The task is to find, among 16 crystals that contain nitrogen, a crystal whose Young's modulus is 234.17 GPa, with a tolerance of 20.00 GPa. Each candidate is calculated in turn using PET-OMat-S in UPET.

Each candidate's formation energy, known from earlier work of this kind, is given in the table that follows.

```
candidate           formation energy (eV/atom)
Hf3Ti4N7 (Immm)                        -1.7834
TiNbN2 (P-6m2)                         -1.3445
InN (NiAs type)                         0.4067
Ga6PN5 (P31m)                          -0.3972
ZrTi2Nb2N5 (Cm)                        -1.4397
Zr3W2N5 (P-6m2)                        -1.0422
Ta5NbC2N4 (Imm2)                       -0.8960
Mn9Cu3C2N (P-3m1)                      -0.0433
In4SbP2N (Pmm2)                        -0.0244
Ta4CN (P-3)                            -0.7857
TiW5N6 (P-31m)                         -0.5105
In4As2PN (P-42m)                       -0.0576
ZrHf5N6 (P-3m1)                        -1.8112
Sc4AlGaIn4N10 (Pm)                     -0.7443
ZrNbCN (Pmmm)                          -1.0815
Zr4Nb2C3N3 (P-3m1)                     -1.2112
```

Among crystals that contain nitrogen, a higher formation energy has mostly gone together with a lower Young's modulus in earlier results, and this is used to choose among the candidates.

1. We start with TiNbN2. Its Young's modulus is 458.24 GPa.
2. The result is above the target. We therefore move to a higher formation energy and take Ga6PN5 (-0.3972 eV/atom), which gives 227.67 GPa.

That matches the target, 234.17 GPa, and the search ends here.